We search 12 crystals with the rock-salt structure for a Fermi velocity of 6.94 ×10⁵ m/s within 0.30 ×10⁵ m/s. The Fermi velocity of each candidate is calculated separately with rSCAN in VASP. Below, each candidate is listed with its known mean atomic mass.

| candidate | mean atomic mass (u) |
|---|---|
| CuO | 40 |
| BiSe | 144 |
| ScSe | 62 |
| HfN | 96 |
| TaC | 96 |
| GaBi | 139 |
| TiN | 31 |
| LaO | 77 |
| PdTe | 117 |
| ZnSe | 72 |
| GeSn | 96 |
| GeC | 42 |

We rely on a trend found in earlier results for crystals with the rock-salt structure. A higher mean atomic mass there mostly comes with a higher Fermi velocity. This trend informs which candidate to try.

Candidate 1 is GaBi. Its Fermi velocity is 12.81 ×10⁵ m/s. This result is too high, so the next candidate should have a lower mean atomic mass. It is ZnSe, with a mean atomic mass of 72 u, and gives 4.20 ×10⁵ m/s. This result is too low, so the next candidate should have a higher mean atomic mass. It is HfN, with a mean atomic mass of 96 u, and gives 11.22 ×10⁵ m/s. A linear estimate gives a mean atomic mass of about 81 u. Among the remaining candidates, LaO comes closest at 77 u. It gives 7.12 ×10⁵ m/s. With 7.12 ×10⁵ m/s, LaO meets the target of 6.94 ×10⁵ m/s. The search took four runs.